Question: which of 8 single layers has an in-plane Young's modulus of 61 N/m, within 2 N/m? The in-plane Young's modulus is calculated with r2SCAN in the unnamed plane-wave code, one candidate at a time.

Each candidate has a known mean nearest-neighbour distance from earlier work. The values are these:

```
candidate  mean nearest-neighbour distance (Å)
GaInTeS                                  2.578
PbBr2                                    3.057
Bi2S3                                    2.623
PbCl2                                    2.920
PbI2                                     3.256
NiBr2                                    2.547
TaNbS4                                   2.466
ZrSeS                                    2.612
```

For single layers, a larger mean nearest-neighbour distance mostly goes with a lower in-plane Young's modulus. We use this to pick the next candidate. The first candidate is TaNbS4. Its in-plane Young's modulus comes out at 104 N/m. The last result is too high. So a crystal with a larger mean nearest-neighbour distance is next: PbCl2, with 2.920 Å. It gives 16 N/m. The last two results define a straight line. It meets the target near a mean nearest-neighbour distance of 2.688 Å. Closest left: Bi2S3, at 2.623 Å, giving 34 N/m. Too low. Next comes a crystal with a smaller mean nearest-neighbour distance, NiBr2 (2.547 Å). Result: 50 N/m. Summary of the search. Expected range of the mean nearest-neighbour distance: 2.466 Å to 2.547 Å. Untried candidates in that range: none. Closest result: NiBr2, with 50 N/m. The search ends without finding the wanted crystal.